Our task is to find the pressure for which the volume per atom of Si4PbC7 (P-6) comes to 12.67 Å³, allowing a deviation of 0.04 Å³. The calculations are done with PBE+D3(BJ) in Quantum ESPRESSO. The available settings are 0, 1, 2 and 3 GPa. Any answer therefore has to be one of these values.

To start, we try 0 GPa, which gives 13.41 Å³. The result so far is too high. Since pressure lowers the volume per atom, the next setting should lie on the side that corrects this, so we ran 2 GPa, which gave 12.85 Å³.

A linear estimate from the last two runs puts the target at roughly 2.6 GPa. The nearest setting available is 3 GPa, and the run there yields 12.64 Å³. This result meets the target within the tolerance, so we stopped the search at this point.